# Search among crystals of space group C2/m for a target volume per atom

The target was a volume per atom of 30.71 Å³, within 0.50 Å³, among 12 crystals of space group C2/m. Calculations used PET-OMat-S+D3(BJ) in UPET 0.3.1, one candidate at a time. Known values of the mean atomic mass for the candidates were as follows.

```
candidate     mean atomic mass (u)
InBiSe3                     112.14
LiGaCl4                      36.41
ZnPS3                        38.51
Cs4ZrHfI8Br4                118.68
P2TeSeS                      60.12
BiSbTe2Se                   132.98
ZrSeS                        67.42
Bi2Sb4Te6Se3                127.17
SbSeS                        77.60
Zr2Hf3S10                    69.23
YSc6InN8                     36.59
Bi4AsTe4Br                  150.11
```

Earlier data on crystals of space group C2/m linked a higher mean atomic mass with a larger volume per atom in most cases. This relation, limited to crystals of space group C2/m, directed the search.

The first calculation, for ZrSeS, returned 23.23 Å³. The result lay below the target. The next candidate, InBiSe3, had a higher mean atomic mass (112.14 u) and gave 26.58 Å³. Too low. A higher mean atomic mass was sought, and Bi2Sb4Te6Se3, at 127.17 u, gave 30.67 Å³. It matched 30.71 Å³ within the tolerance, which identified it as the crystal looked for. The search took three runs.